## Screening point defects in crystals that contain tellurium for a chosen change in volume per atom

This section records a search among 13 point defects in crystals that contain tellurium for one with a change in volume per atom of 1.327 %, within 0.200 %. Each candidate was calculated in turn with HSE06 in VASP. The table below lists the distance to the site's neighbours of each candidate, taken from earlier calculations.

| candidate | crystal structure | defect | mean distance to neighbours (Å) |
|---|---|---|---|
| VAg3Te4 | P-43m | 25% Bi | 2.770 |
| Bi2TeO2 | I4/mmm | 25% Sb | 2.130 |
| Cd4Te3S | Pmm2 | Cl-doped, cell of 32 atoms | 2.887 |
| BeTe | zinc blende | 6.25% S | 2.178 |
| AgInTe2 | P-4m2 | Ga-doped, cell of 32 atoms | 2.664 |
| Cu2HgSnTe4 | I-42m | 10% Pb | 3.086 |
| GaCuTe2 | I-42d | 25% Ge | 2.754 |
| MgTe | wurtzite | 4.17% Be | 2.502 |
| Ga2CuAgTe2Se2 | C2 | I-doped, cell of 40 atoms | 2.848 |
| PbTe | rock salt | Ni-doped, cell of 32 atoms | 3.023 |
| CuAgHgGeTe4 | I-4 | Cd-doped, cell of 40 atoms | 2.866 |
| CdTe | wurtzite | Sn-doped, cell of 36 atoms | 3.062 |
| BaTe | CsCl type | Br-doped, cell of 32 atoms | 3.709 |

I relied on a trend seen in earlier results for point defects in crystals that contain tellurium: where the distance to the site's neighbours is larger, the change in volume per atom is mostly larger as well. A first run for VAg3Te4 with 25% Bi gives -1.393 %. Since the result is too low, the next candidate has a larger distance to the site's neighbours. I chose Cu2HgSnTe4 with 10% Pb (3.086 Å), which gives 4.486 %. The linear estimate from the last two results is a distance to the site's neighbours of about 2.916 Å. Among the remaining crystals, Cl-doped Cd4Te3S with 2.887 Å is nearest, and its result is 2.185 %. A straight line through the last two results puts the target at a distance to the site's neighbours of about 2.813 Å. Of the remaining candidates, I-doped Ga2CuAgTe2Se2 comes closest (2.848 Å), and it gives 1.440 %. This crystal meets the target of 1.327 %, and I ended the search here.